This search aimed to find, among 17 crystals that contain gallium, one whose minimum direct gap came within 0.10 eV of 2.78 eV. Each candidate was calculated in turn with r2SCAN using the unnamed plane-wave code. The structures used here had previously been relaxed with PBEsol.

The table below gives the mean atomic mass of every candidate, which was known beforehand.

```
candidate      structure  mean atomic mass (u)
Al2Ga4AsP5          Pmm2                 46.89
GaCuO2            Pna2_1                 41.32
LuGaO3              C2/m                 58.54
Ga6PN5              P31m                 43.28
Ga3Sb2As          Cmc2_1                 87.94
AlGaIn2Sb2As2       Fmm2                 89.96
GaIn3N4              R3m                 58.78
MgScGaSnN4            Pm                 39.22
LuAl2GaO6             Cm                 39.47
GaIn6P7              R3m                 69.68
GaAlP2            Pmc2_1                 39.66
AlGa4SbAs4            Cm                 72.73
AlGa4InAs2P4          Cm                 57.87
AlGaCu2Se4           I-4                 67.46
Al3Ga2Sb5             C2                 82.92
GaInCu2Se4           I-4                 78.44
Sc2AlGa2N5         I-4m2                 32.64
```

Among crystals that contain gallium, earlier results had shown that a higher mean atomic mass was mostly accompanied by a smaller minimum direct gap. I used this to choose the next candidate. The first candidate was Ga3Sb2As, whose minimum direct gap came out as 0.25 eV. The value fell short of the target, and Al2Ga4AsP5, whose mean atomic mass of 46.89 u was lower, was calculated next. It gave 1.87 eV. Since the result was too low, the next candidate was chosen with a lower mean atomic mass. This was Sc2AlGa2N5 (32.64 u), which gave 2.71 eV. This crystal met the target within the tolerance, which concluded the search after three runs.